Screening of crystals of space group Imm2 for a prescribed band gap

The search covers 12 crystals of space group Imm2, with a target band gap of 0.555 eV and a tolerance of 0.060 eV. Calculations are made with PBE+D3(BJ) in GPAW 26.7.0, one candidate at a time. The crystal structures were relaxed with PBEsol before these calculations.

The mean atomic mass, already known for each candidate, is listed below.

```
candidate   mean atomic mass (u)
AlGa2Sb3                    88.6
Cu2GeSe3                    72.8
AlIn2AsP2                   65.6
In3AsP2                     80.2
GaIn4Sb5                   113.8
Ga3AsP2                     57.7
GaIn2P3                     65.4
Mg2SnH2O5                   24.9
Ag5IBrCl3                   85.3
GaIn4Sb4P                  104.7
GaIn2Sb2As                 103.0
Al2InAsP2                   50.9
```

Earlier results for crystals of space group Imm2 show that those with a higher mean atomic mass mostly have a smaller band gap. This is used to guide the choice of candidates. For Ga3AsP2, the first candidate, the band gap comes out as 1.433 eV. Since the value is too high, AlGa2Sb3 is calculated next for its higher mean atomic mass of 88.6 u. The result is 0.527 eV. This matches 0.555 eV within the tolerance, so the search is concluded with this crystal.